Goal: a volume per atom of 10.728 Å³ for InFe3O6 (R3), within 0.020 Å³, by tuning the biaxial strain in the (0001) plane. Calculations: PBEsol in GPAW. My runs have to be done at one of -2, -1, 0, +1 and +2 %.

Starting at +1 %, I get 10.630 Å³.

The current value is too low, and stretching a crystal usually gives it more volume. That points me to +2 %, which came out at 10.732 Å³. Close enough to 10.728 Å³. Search done.